Selecting from point defects in crystals that contain selenium by change in volume per atom

The task is to find, among 9 point defects in crystals that contain selenium, a crystal whose change in volume per atom is 0.88 %, with a tolerance of 0.10 %. Each candidate is calculated in turn using PBE+D3(BJ) in GPAW 26.7.0.

The following table shows the distance to the site's neighbours of the candidates, as found in earlier calculations.

| candidate | crystal structure | defect | mean distance to neighbours (Å) |
|---|---|---|---|
| ZrHfTe3Se | P3m1 | As-doped, cell of 36 atoms | 2.632 |
| TiMoSe2S2 | P3m1 | Bi-doped, cell of 36 atoms | 2.876 |
| Ga8Se5S3 | P3m1 | Si-doped, cell of 48 atoms | 2.386 |
| Ga3InTeSe3 | P3m1 | Pb-doped, cell of 32 atoms | 2.879 |
| Mo2SeS3 | P3m1 | Sb-doped, cell of 24 atoms | 2.773 |
| Hf5Se4S6 | P3m1 | Y-doped, cell of 45 atoms | 2.679 |
| Ga4TeSe2S | R3m | Bi-doped, cell of 32 atoms | 2.670 |
| Ga3InTe2Se2 | P3m1 | I-doped, cell of 32 atoms | 2.954 |
| TaSnSe4 | P-3m1 | I-doped, cell of 24 atoms | 3.014 |

Among point defects in crystals that contain selenium, a larger distance to the site's neighbours has mostly gone together with a larger change in volume per atom in earlier results, and this is used to choose among the candidates. Starting with I-doped TaSnSe4, we obtain a change in volume per atom of 3.78 %. Since the value exceeds the target, the next candidate should have a smaller distance to the site's neighbours. This is As-doped ZrHfTe3Se, at 2.632 Å, which yields −0.74 %. Assuming a straight line through the last two results gives an estimated distance to the site's neighbours of 2.769 Å. Of the candidates still open, Sb-doped Mo2SeS3, with 2.773 Å, is closest. It gives 0.87 %. Since this agrees with 0.88 %, the crystal sought has been found, after three runs.